For ZnGeN2 (P-6m2), we want the pressure at which its lattice parameter c equals 5.4363 Å within 0.0200 Å. Runs with PBE+D3(BJ) in GPAW settle this. Calculations were possible only at 0, 4, 8 and 12 GPa.

At 0 GPa, the first calculation gives 5.6326 Å. The value so far is too high. Since pressure usually shortens the lattice parameters, the next setting should lie on the side that corrects this, so we try 4 GPa, which gives 5.4378 Å. With this result inside the tolerance, we can stop the search.